Which biaxial strain in the (001) plane gives the wanted density for Rb4Ni3Pd3S8 (C2)

Target: a density of 4.203 g/cm³ for Rb4Ni3Pd3S8 (C2), within 0.008 g/cm³. The setting to vary is the biaxial strain in the (001) plane. All runs use r2SCAN in the unnamed code. Only -1, 0, +1 and +2 % can be used. Other settings are not available for runs.

The opening run uses -1 %. It yields 4.304 g/cm³.

The value so far is too high. It is known that stretching a crystal usually lowers its density. The next setting is therefore +1 %. It gives 4.199 g/cm³.

That is close enough to 4.203 g/cm³. No further runs are needed.